Which of 14 crystals of space group Imm2 that contain carbon has a shear modulus of 158.12 GPa, within 4.00 GPa? To answer this, the shear modulus is computed with PET-OMAD-S, using UPET, for one candidate at a time. The following table summarizes the formation energy of the candidates, as obtained in earlier calculations.

```
candidate   formation energy (eV/atom)
HfTa2Nb2C5                      −0.753
Hf2TaNbC4                       −0.870
Si4Ge2SnC3                       0.302
Ti2VCN2                         −1.437
Ti2W2CN                         −0.680
Zr2HfCN2                        −1.686
TaNbCS                          −0.757
Si4Ge3SnC2                       0.257
TiRuMo2C2                       −0.196
HfTaNbC3                        −0.815
Si9C                             0.091
Si4SnC5                         −0.009
Ti2NbCN2                        −1.467
Ge4Sn2Pb3C                       0.473
```

For crystals of space group Imm2 that contain carbon, earlier results show a general trend: where the formation energy is higher, the shear modulus is mostly lower. This trend guides the choice.

For the first candidate, Si4Ge2SnC3, the calculated shear modulus is 70.87 GPa.

The value falls short of the target. The next choice is Hf2TaNbC4, which has a lower formation energy of −0.870 eV/atom, and the calculation gives 163.59 GPa.

The last two results, joined by a straight line, indicate a formation energy of about −0.801 eV/atom. The next candidate is therefore HfTaNbC3, whose formation energy of −0.815 eV/atom is closest, and the calculation gives 156.75 GPa.

This is close enough to the target of 158.12 GPa, and the search among the crystals ends here.